Searching among crystals of space group C2/m that contain sulfur for a given longitudinal speed of sound

The task is to find, among 11 crystals of space group C2/m that contain sulfur, a crystal whose longitudinal speed of sound is 3.871 km/s to within 0.090 km/s. Each candidate is calculated in turn with MACE-MPA-0, using MACE. Earlier calculations already give the volume per atom for each candidate, as listed in the following table.

```
candidate  volume per atom (Å³)
Sn4TeSeS2                27.629
CdBiS2I                  28.406
Pb2SeS                   28.741
K2TlBi3S6                27.976
Al2NiS4                  16.722
Pb6SeS5                  27.760
MnFeS2O8                 12.774
Ta2S5                    30.544
LaLuS3                   24.760
Zr2HfVS8                 22.378
Li2ScSbS4                19.407
```

For crystals of space group C2/m that contain sulfur, earlier results suggest that a larger volume per atom mostly goes with a lower longitudinal speed of sound. This trend helps us decide which candidate to try next. Our first choice is Zr2HfVS8. Its longitudinal speed of sound is 4.072 km/s. The result lies above the target. Following the rule of thumb, we pick a crystal whose volume per atom is larger, namely LaLuS3 (24.760 Å³), and obtain 3.872 km/s. The search among the crystals is complete, since this one meets the target of 3.871 km/s.